Searching films that contain aluminium for a given work function

The task is to find, among 11 films that contain aluminium, one whose work function is 4.52 eV to within 0.03 eV. Each candidate is calculated separately with PBEsol in GPAW 26.7.0. From earlier calculations we know the mean nearest-neighbour distance of each candidate. These values are collected below.

```
candidate       crystal structure                     film  mean nearest-neighbour distance (Å)
Al2Cu(110)           antifluorite                   10.1 Å                                2.474
NbAl3(100)                 I4/mmm                    7.6 Å                                2.687
LiAlSi(001)                P4/nmm                   19.9 Å                                2.613
AlGa(100)                    C2/m                    4.7 Å                                2.861
Al4CuRu(100)               P2_1/m                   12.4 Å                                2.480
MnAlGe(001)                     –  12 Å, Al at the surface                                2.556
ZnAl2(001)                   Immm                    8.5 Å                                2.723
AlFe2B2(100)                 Cmmm                    5.8 Å                                1.972
Ti5Al3Rh2(110)                  –  10 Å, Rh at the surface                                2.670
Al3CuAg(11-20)               P3m1                    4.2 Å                                2.551
Al3Cu(111)             Cu3Au type                    4.5 Å                                2.714
```

In films that contain aluminium, as earlier results show, the work function is mostly smaller where the mean nearest-neighbour distance is larger. This points to which candidate to take.

The first candidate is AlGa(100), with a work function of 4.29 eV. Since the value is too low, we choose ZnAl2(001), whose mean nearest-neighbour distance is smaller, at 2.723 Å. Its result is 3.87 eV. The result for ZnAl2(001) moved away from the target, against the rule of thumb, so the mean nearest-neighbour distance is not all that counts. The search continues. Since the value is too low, we choose Al2Cu(110), whose mean nearest-neighbour distance is smaller, at 2.474 Å. Its result is 4.58 eV. A straight line through the last two results puts the target at a mean nearest-neighbour distance of about 2.495 Å. Among the remaining candidates, Al4CuRu(100) comes nearest, with 2.480 Å, and gives 4.54 eV. With 4.54 eV, Al4CuRu(100) meets the target. In all, four runs were needed.